## Finding the biaxial strain in the (001) plane that gives HfO2 (Pnma) a target band gap

Calculations with r2SCAN+SOC, done in the unnamed code, are used to find the biaxial strain in the (001) plane at which the band gap of HfO2 (Pnma) comes to 3.985 eV, within a tolerance of 0.006 eV. For reference, the available settings are -2.4, -1.2, 0, +1.2 and +2.4 %, and no others.

We begin at 0 %, which gives 3.926 eV.

With the value too low and only one point so far, we add a run at −1.2 %, which gives 3.902 eV.

A straight line through the last two runs reaches the target at about +2.9 %. The nearest available setting is +2.4 %, which gives 3.987 eV.

This falls within the tolerance, so the search is complete.